Selecting from crystals of space group I4/mmm by net spin moment per atom

This search aimed to find, among 8 crystals of space group I4/mmm, one whose net spin moment per atom came within 0.020 μB of 0.295 μB. Each candidate was calculated in turn with PBE+U using SIESTA. The mean nearest-neighbour distance of each candidate was already known from earlier calculations and is listed below.

| candidate | mean nearest-neighbour distance (Å) |
|---|---|
| Rb3RuF6 | 2.2294 |
| Rb3MnF6 | 2.2078 |
| NbCrF6 | 1.9897 |
| K2NiO2 | 2.1358 |
| K2MnF4 | 2.2536 |
| Rb3CrF6 | 2.1786 |
| K2CoF4 | 2.2109 |
| K2NiF4 | 2.2057 |

For crystals of space group I4/mmm, a larger mean nearest-neighbour distance had mostly coincided with a smaller net spin moment per atom in earlier results, so candidates were selected with this in mind.

The first candidate was K2CoF4, whose net spin moment per atom came out as 0.000 μB.

To bring the value up, the search moved to a smaller mean nearest-neighbour distance: K2NiO2, with 2.1358 Å, gave 0.400 μB.

A linear estimate from the last two results put the target near a mean nearest-neighbour distance of 2.1555 Å. The closest remaining candidate was Rb3CrF6 (2.1786 Å), which gave 0.300 μB.

This was the crystal that had been sought, and the search ended there.